Here we search for one setting. What pressure brings the volume per atom of CsKMgSe2 (P-4m2) to 34.36 Å³? We accept any result within 0.20 Å³. The runs use GPAW 26.7.0 with r2SCAN. Runs are possible at 0, 1.5, 3 and 4.5 GPa, and at no other setting.

We start at 4.5 GPa. The result is 30.06 Å³. Physics tells us that pressure lowers the volume per atom. The value is too low, so we step to 3 GPa. The result is 31.18 Å³. A linear estimate gives about −1.3 GPa. We pick 0 GPa, the closest available setting. The run gives 34.26 Å³. The result lies within the tolerance. The search is over after three runs.